### Screening crystals of space group I4/mmm for a target effective hole mass

In this exercise, we search 11 crystals of space group I4/mmm for one with an effective hole mass of 1.08 mₑ, to within 0.04 mₑ. Each candidate is calculated separately with PBEsol in VASP 6.6.1.

The following table shows the minimum direct gap for all candidates, known from earlier calculations.

```
candidate	minimum direct gap (eV)
Ca5Se4O	1.66
CsAuI3	0.49
Ba4Sb2O	0.50
Ca5S4O	2.06
K2HgF4	3.34
Sr4Ti3O10	2.14
Ba8P4H2O	0.55
Li2PdH4	1.99
Sr4Sb2O	0.99
Cs3Rb2I3Br2	3.67
Ca4Sb2O	1.08
```

For crystals of space group I4/mmm, a larger minimum direct gap mostly goes with a larger effective hole mass, according to earlier results. This helps us decide which candidate to try.

First we calculate Ba8P4H2O and obtain 0.33 mₑ. Too low. Next is Sr4Ti3O10, whose minimum direct gap is larger, at 2.14 eV. Its result is 1.43 mₑ. The last two results, joined by a straight line, point to a minimum direct gap of about 1.63 eV. Among those left, Ca5Se4O is closest at 1.66 eV. It gives 0.42 mₑ. A straight line through the last two results puts the target at a minimum direct gap of about 1.97 eV. Of the remaining candidates, Li2PdH4 (1.99 eV) comes nearest, and it gives 1.10 mₑ. The result is within the tolerance, and this crystal is the one the search was after.